Using PET-MAD-S 1.6 in UPET 0.3.1, we search for the thickness of a film with (001) faces at which the mean nearest-neighbour distance of ZrC (rock salt) lies within 0.0010 Å of 2.3136 Å. Runs are available only at 7.1, 9.4, 11.8 and 14.1 Å, and no intermediate settings may be used.

A first calculation at 7.1 Å yields 2.2940 Å. The first run sat at the very edge of the available settings, and its value came out too low. That leaves only one direction in which to move, so the next run uses 11.8 Å. The result is 2.3096 Å. The value moved the right way, though not far enough. A run further on, at 14.1 Å, gives 2.3137 Å. The result is within the tolerance of the target, so we stop here, having made three runs.